The density of TiCo3 (Cu3Au type) as a function of strain along [111] under uniaxial stress

Using PBEsol in Quantum ESPRESSO, we search for the strain along [111] under uniaxial stress at which TiCo3 (Cu3Au type) has a density of 8.28 g/cm³, to within 0.01 g/cm³. Calculations are available only at 0, +0.8, +1.6 and +2.4 %.

Starting at 0 %, we obtain 8.32 g/cm³. It is known that stretching a crystal usually lowers its density. As the result was too high, the search moved to +1.6 % and obtained 8.24 g/cm³. Drawing a straight line through the last two results gives about +0.80 % for the target. At +0.8 %, the nearest setting available, the result is 8.28 g/cm³. The result meets the target of 8.28 g/cm³ within the tolerance, ending the search after three runs.